At which share of Ca replaced by Pb does the volume per atom of CaF2 (fluorite) reach 16.327 Å³, within 0.200 Å³? Calculations with PBEsol in SIESTA answer this. The possible settings are 0, 25, 50, 75 and 100 %. Values between them were not calculated.

The first run, at 100 %, gives 17.190 Å³. A result that is too high at an extreme setting leaves settings on one side only. The search therefore continued with 50 %. This run gave 15.249 Å³. By a linear estimate, the target lies at about 78 %. The run is made at 75 %, the nearest possible setting. It yields 16.224 Å³. The result lies within the tolerance. No further runs were needed.